We search 8 crystals of space group P3m1 for an effective hole mass of 0.277 mₑ. The tolerance is 0.020 mₑ. Candidates are calculated one at a time with GLLB-SC in GPAW 26.7.0. The geometries come from an earlier relaxation with r2SCAN.

Earlier calculations give the band gap of each candidate. The table lists these values.

```
candidate,band gap (eV)
CaZnHgS3,1.8
Mg3CdTeS3,2.2
Ga2InP3,1.8
MgCdHgSe3,1.0
Si7GeC8,3.1
ZnCdSe2,1.5
MgZn3O4,3.0
Be3Cd3SeS5,3.0
```

We know something from earlier results. In crystals of space group P3m1, the effective hole mass is mostly larger when the band gap is larger. The search uses this.

The search begins with MgZn3O4, which gives 0.763 mₑ. The last result is too high. So the next candidate has a smaller band gap: MgCdHgSe3, at 1.0 eV. It gives 0.268 mₑ. This is the crystal we were looking for. Its result matches the target, 0.277 mₑ.